Calculations with SevenNet-l3i5 in SevenNet 0.13.0 were used to determine at which share of Au replaced by Ag the Debye temperature of Au8Sn (I4/mmm) came to 148 K, within 3 K. Only the settings 25, 50, 87.5 and 100 % were available for the runs.

The first value obtained, at 100 %, was 154 K. At the outermost setting the value was too high. This left the settings on one side only, and of these 50 % was taken next. It gave 115 K.

A straight line through the last two runs reached the target at about 92 %. The nearest available setting was 87.5 %, which gave 146 K. This was within the tolerance, and the search ended there.

The runs were recorded as follows, listed in the order of execution.

```
share replaced (%)	elastic Debye temperature (K)
100	154
50	115
87.5	146
```